Question: at which share of Sn replaced by Si does the density of GeSn (Pmma) come to 4.2 g/cm³, within 0.1 g/cm³? I answer it with GFN1-xTB calculations in tblite. Runs are possible at 0, 25, 50 and 75 % only.

I start at 25 %. It gives 5.3 g/cm³. Above the target. To find the direction, I add a run at 75 %. It gives 4.2 g/cm³. That is within the tolerance, so I stop here.